This record addresses the following question: which of 12 crystals of space group Cm that contain sulfur has a formation energy of -1.23 eV/atom, within 0.04 eV/atom? The formation energy is calculated for one candidate at a time with r2SCAN+D3(BJ) in GPAW.

Earlier calculations give the following values of mean nearest-neighbour distance for the candidates.

| candidate | mean nearest-neighbour distance (Å) |
|---|---|
| HfTiVTe2S4 | 2.48 |
| ZrSnSe2S2 | 2.60 |
| HfSeS | 2.58 |
| ReWMoS6 | 2.38 |
| TiMoS4 | 2.40 |
| In5BiS9 | 2.55 |
| Hf2TeSeS2 | 2.61 |
| ZrMoS4 | 2.45 |
| Ga4TeSeS2 | 2.43 |
| ReWS4 | 2.38 |
| Ga4Se3S | 2.41 |
| MoSnS4 | 2.45 |

Among crystals of space group Cm that contain sulfur, a larger mean nearest-neighbour distance has mostly gone with a lower formation energy in earlier results, and the search uses this as a guide.

The first calculation, for ReWS4, yields -0.72 eV/atom. The value is above the target. Next comes a crystal with a larger mean nearest-neighbour distance: HfTiVTe2S4, at 2.48 Å. Its result is -1.24 eV/atom. As the result falls within the tolerance, this crystal is the one the search was for.